Using PBEsol in Quantum ESPRESSO, we calculate the effective electron mass of 13 crystals that contain cadmium one after another until one reaches 0.31 mₑ within 0.01 mₑ. The table below lists the band gap of each candidate from earlier calculations.

```json
[
  {"candidate": "Cd5Se4S", "structure": "R3m", "band gap (eV)": 0.467},
  {"candidate": "MgMnCd2S4", "structure": "Pm", "band gap (eV)": 0.883},
  {"candidate": "TiCdN2", "structure": "R-3m", "band gap (eV)": 0.799},
  {"candidate": "ZnCdSi2O6", "structure": "Cm", "band gap (eV)": 1.441},
  {"candidate": "Cd3HgS4", "structure": "P-4m2", "band gap (eV)": 0.520},
  {"candidate": "MgZnCd3Te5", "structure": "R3m", "band gap (eV)": 0.838},
  {"candidate": "MgCdO2", "structure": "R3m", "band gap (eV)": 0.726},
  {"candidate": "Sc2CdO4", "structure": "spinel", "band gap (eV)": 2.819},
  {"candidate": "Zn3Cd2Te5", "structure": "R3m", "band gap (eV)": 0.766},
  {"candidate": "MgCd3Se2S2", "structure": "Cmm2", "band gap (eV)": 1.150},
  {"candidate": "Zn3CdSeS3", "structure": "R3m", "band gap (eV)": 1.418},
  {"candidate": "Mg7CdTe2S6", "structure": "P3m1", "band gap (eV)": 0.693},
  {"candidate": "ZnAlGa3CdO8", "structure": "R3m", "band gap (eV)": 2.272}
]
```

In earlier results for crystals that contain cadmium, the effective electron mass is mostly larger where the band gap is larger. This guides which candidate we examine next.

The search begins with MgZnCd3Te5, which yields 0.08 mₑ. Since the result is too low, the next candidate has a larger band gap. For Zn3CdSeS3 (1.418 eV), we obtain 0.14 mₑ. This is too low, so we turn to a crystal with a larger band gap: ZnCdSi2O6, with 1.441 eV, gives 0.31 mₑ. The result identifies this crystal as the one sought.